### KLaO2 (R-3m): minimum direct gap controlled by pressure

For KLaO2 (R-3m), the pressure is sought at which the minimum direct gap equals 4.119 eV within 0.010 eV. All runs use r2SCAN in VASP 6.6.1. Of all possible settings, only 0, 2.5, 5 and 7.5 GPa are covered by calculations.

At 0 GPa, the starting point, the result is 4.254 eV.

Too high a value at the very first setting, which lies at one end of the range, leaves settings on one side only. Of these, 2.5 GPa is tried next and gives 4.200 eV.

A further step in the same direction, to 5 GPa, returns 4.121 eV.

That result meets the target of 4.119 eV within the tolerance, so no further runs are needed.